Finding a target Debye temperature among crystals that contain sulfur

Among 10 crystals that contain sulfur, which one comes to a Debye temperature of 292.3 K, within 6.0 K? To find out, PET-OMAD-S calculations are run in UPET, one crystal at a time.

Below, the candidates are listed with their known mean atomic masses.

| candidate | structure | mean atomic mass (u) |
|---|---|---|
| MgCdHgS3 | P3m1 | 72.2 |
| Zn2SO | P-4m2 | 44.7 |
| CdPb5S6 | C2/m | 111.7 |
| NaLi2AgS2 | P-4m2 | 34.8 |
| HgPbTeS | Pmm2 | 141.9 |
| AlInS2 | C2/c | 51.5 |
| Al2Ga2Se5S | Cm | 62.0 |
| BeAg2SiS4 | P1 | 47.6 |
| Mg2Hg2Te2SeS | Pmm2 | 102.0 |
| Zn6CdHgS8 | P3m1 | 60.1 |

Earlier results for crystals that contain sulfur show that those with a higher mean atomic mass mostly have a lower Debye temperature. This guides the choice of the next candidate.

The search begins with CdPb5S6, whose Debye temperature is 203.0 K. That is below the target, so the next candidate has a lower mean atomic mass: Al2Ga2Se5S, at 62.0 u. It gives 265.5 K. Through the last two results a straight line suggests a mean atomic mass near 40.7 u. Zn2SO, at 44.7 u, is the nearest of the remaining candidates and gives 364.7 K. From the last two results, a straight line meets the target at a mean atomic mass of roughly 57.3 u. Among those left, Zn6CdHgS8 is nearest with 60.1 u, and its result is 288.7 K. That matches the target 292.3 K within the tolerance, and the search ends after four runs.